Calculations with PBE in the unnamed code are used to identify which of 12 point defects in crystals that contain potassium reaches a defect formation energy of 1.252 eV, within 0.300 eV, by taking the candidates one at a time.

The outward shift of the neighbours of every candidate is already known from earlier calculations, as the following table shows.

| candidate | crystal structure | defect | mean outward shift of neighbours (Å) |
|---|---|---|---|
| CsKPdBr4 | Pmmm | K vacancy, cell of 27 atoms | 0.1 |
| K2GeAs2 | Ibam | Ge vacancy, cell of 29 atoms | 0.1 |
| K4Na2Al2As3P | Cm | Na vacancy, cell of 23 atoms | −0.1 |
| KBa4Sb3O | I4/mcm | O vacancy, cell of 35 atoms | 0.3 |
| K4ZnAs2 | R-3m | K vacancy (9-fold site), cell of 27 atoms | −0.1 |
| KNaH2S2 | Pm | H vacancy (site 2 of 2), cell of 35 atoms | −0.1 |
| KBrO3 | R3m | K vacancy, cell of 44 atoms | 0.2 |
| K2MnPI | Ima2 | P-on-Mn antisite, cell of 30 atoms | −0.2 |
| KSn2Cl5 | I4/mcm | Cl vacancy (1-fold site), cell of 31 atoms | −0.5 |
| KBa3Ru2O9 | P6_3/mmc | Ru vacancy, cell of 29 atoms | 0.3 |
| KLaTi2O6 | P4/mmm | La vacancy, cell of 39 atoms | 0.1 |
| KNbO3 | P4mm | O vacancy (6-fold site), cell of 29 atoms | 0.5 |

For point defects in crystals that contain potassium, earlier results suggest that the outward shift of the neighbours and the defect formation energy tend to rise together: a larger outward shift of the neighbours mostly comes with a higher defect formation energy. This guides the choice of candidates.

For the first candidate, the P-on-Mn antisite in K2MnPI, the defect formation energy is found to be −0.260 eV. The result falls short of the target. We therefore choose the Na vacancy in K4Na2Al2As3P, with its larger outward shift of the neighbours of −0.1 Å, and the calculation gives 1.351 eV. Because this result meets the target of 1.252 eV within the tolerance, this crystal is the one the search was after.